## Screening films that contain strontium by minimum direct gap

I searched 10 films that contain strontium for a minimum direct gap of 4.5 eV, allowing 0.1 eV. The calculations were made with r2SCAN in the unnamed code, one candidate after another. Earlier calculations provide the mean nearest-neighbour distance for all of the candidates, which I list here.

| candidate | crystal structure | film | mean nearest-neighbour distance (Å) |
|---|---|---|---|
| Sr2ZrTiO6(100) | I4/m | 11.2 Å | 2.048 |
| SrTiO3(100) | I4/mcm | 11.1 Å | 1.990 |
| SrAgBiSe3(010) | P2_1/m | 4.2 Å | 2.697 |
| SrSO3(010) | P2_1/m | 10.5 Å | 1.731 |
| SrSnS3(010) | Pnma | 5.8 Å | 2.530 |
| SrCaZn4P4(010) | C2/m | 8.0 Å | 2.486 |
| Sr2Ca2BiSbO(100) | I4mm | 9.5 Å | 2.728 |
| BaSrBiCl(110) | P4/mmm | 13.2 Å | 3.275 |
| SrCaCu2P2(11-20) | P-3m1 | 6.0 Å | 2.479 |
| Ba2SrS3(001) | Immm | 13.2 Å | 3.041 |

For films that contain strontium, earlier results indicate that the minimum direct gap is mostly smaller where the mean nearest-neighbour distance is larger. The choice of candidates followed this.

The first candidate was SrCaCu2P2(11-20), for which the minimum direct gap came out as 0.7 eV.

This value is too low. A smaller mean nearest-neighbour distance was called for, so I chose SrSO3(010), at 1.731 Å, which gave 4.5 eV.

That result identifies the crystal I was looking for, and no further candidates were examined.